The aim is the biaxial strain in the (001) plane at which Si2GeN4 (Pm) has a band gap of 3.77 eV, within 0.02 eV. Runs with PBEsol in Quantum ESPRESSO are used to find it. Runs are available only at -2.4, -1.2, 0, +1.2 and +2.4 %.

The run at 0 % comes first and gives 3.67 eV. Since the value is too low and its trend unknown, the next run goes to +1.2 % and gives 3.50 eV. A straight line through the last two runs reaches the target at about -0.7 %. The nearest available setting, -1.2 %, gives 3.78 eV. This meets the target of 3.77 eV within the tolerance, and the search stops after three runs.